At which biaxial strain in the (001) plane does the density of HfCoIr2Si4 (Pm) come to 10.34 g/cm³, within 0.03 g/cm³? This was determined from PET-MAD-S 1.6 calculations in UPET. It should be kept in mind that calculations are possible at -3, -1.5, 0, +1.5 and +3 % and at no other settings.

A first calculation was made at 0 %, giving 10.64 g/cm³.

The value so far is too high. Since stretching a crystal usually lowers its density, the next run uses +1.5 %, which gives 10.50 g/cm³.

A linear estimate from the last two runs puts the target at about +3.2 %. The closest setting available, +3 %, was used and gives 10.36 g/cm³.

With this, the tolerance is satisfied and the search was stopped.